# Identification of a crystal with a given electron affinity among films with (11-20) faces

The target is an electron affinity of 4.255 eV, with a tolerance of 0.090 eV, and the candidates are 14 films with (11-20) faces. Their electron affinity is calculated individually with PBEsol in GPAW.

Earlier calculations provide the band gap for all candidates. These values are collected below.

| candidate | crystal structure | film | band gap (eV) |
|---|---|---|---|
| HfSiC2(11-20) | P3m1 | 8.3 Å | 0.933 |
| SiGe(11-20) | R-3m | 3.9 Å, H-capped | 2.048 |
| YAlO3(11-20) | R-3c | 7.9 Å | 4.000 |
| ZnTe(11-20) | wurtzite | 8.5 Å | 2.192 |
| CdPbTeSe(11-20) | R3m | 8.5 Å | 0.833 |
| Ga2AsN(11-20) | P3m1 | 7.1 Å | 0.633 |
| AlInO3(11-20) | R3m | 11.4 Å | 1.683 |
| ZnCdO2(11-20) | R3m | 5.0 Å | 1.064 |
| K2Be2AsP(11-20) | P-6m2 | 7.6 Å | 1.517 |
| GeS(11-20) | R3m | 5.6 Å | 0.528 |
| MgSiAs2(11-20) | – | 10 Å, As at the surface | 0.419 |
| BeCdSeS(11-20) | R3m | 3.9 Å | 2.788 |
| AlBSbN(11-20) | P3m1 | 3.4 Å | 1.712 |
| TlSbPBr(11-20) | R3m | 4.0 Å | 1.081 |

Among films with (11-20) faces, a larger band gap has mostly gone with a smaller electron affinity in earlier results, and the choice is made accordingly.

The first candidate is K2Be2AsP(11-20), whose electron affinity comes out as 2.252 eV. Too low a result calls for a smaller band gap. The candidate MgSiAs2(11-20), at 0.419 eV, gives 4.310 eV. The crystal thus meets the target of 4.255 eV, and no further candidate is examined.